# Strain along [1-100] under uniaxial stress and the volume per atom of WS2 (R3m)

SevenNet-l3i5+D3(BJ) calculations in SevenNet locate the strain along [1-100] under uniaxial stress that gives WS2 (R3m) a volume per atom of 17.41 Å³, within 0.01 Å³. We can run calculations only at 0, +0.5, +1 and +1.5 %.

A first calculation at 0 % returns 17.32 Å³. The current result is too low, and stretching a crystal usually gives it more volume. The search therefore tries +0.5 % next and obtains 17.35 Å³. The straight line through the two latest runs hits the target at about +1.50 %. We take +1.5 %, the nearest setting, and obtain 17.42 Å³. This lies within the tolerance around the target of 17.41 Å³, so the search stops after three runs.